Finding the biaxial strain in its plane that gives VS2 (single layer) a set film height

We sought the biaxial strain in its plane at which the film height of VS2 (single layer) reached 2.97 Å to within 0.01 Å, using PBEsol calculations in VASP. The search was limited to the settings for which runs were possible, namely -2.4, -1.2, 0, +1.2 and +2.4 %.

The search began at 0 %, with a result of 2.94 Å. As the value was too low and the direction unclear, we made a second run at -1.2 %. The result was 2.97 Å. The value was within the tolerance, which ended the search.